The target is a mean nearest-neighbour distance of 2.6846 Å for PtBi2 (Pa-3), within 0.0050 Å, and the setting to be found is the thickness of a film with (001) faces. All runs use PBE in VASP. Calculations can be run only at the following settings: 3.4, 6.8, 10.3 and 13.7 Å.

Starting at 13.7 Å, the calculation gives 2.7748 Å. The starting setting sat at the edge of what is available, and the value it produced is too high. That leaves only settings on one side. Running 10.3 Å next gives 2.7647 Å.

The result moved toward the target but did not reach it. Continuing in the same direction, the run at 6.8 Å gives 2.7288 Å. The value approached the target without reaching it, so the next run moves on to 3.4 Å. It gives 2.6826 Å. That is within the accepted range of the target, so the search finishes here.